### Tuning the volume per atom of Ba2HfTiO6 (P4/mmm) by biaxial strain in the (110) plane

For Ba2HfTiO6 (P4/mmm), the biaxial strain in the (110) plane is sought at which the volume per atom comes to 13.242 Å³, with a tolerance of 0.030 Å³. Each run uses r2SCAN as implemented in VASP 6.6.1. The available runs are restricted to the settings -3, -2, -1 and 0 %.

The first run, at 0 %, gives 13.637 Å³.

It is known that stretching a crystal usually gives it more volume. With the present value too high, the appropriate next setting is −2 %, and it gives 13.263 Å³. The result agrees with the target of 13.242 Å³ within the tolerance, so no further run is needed.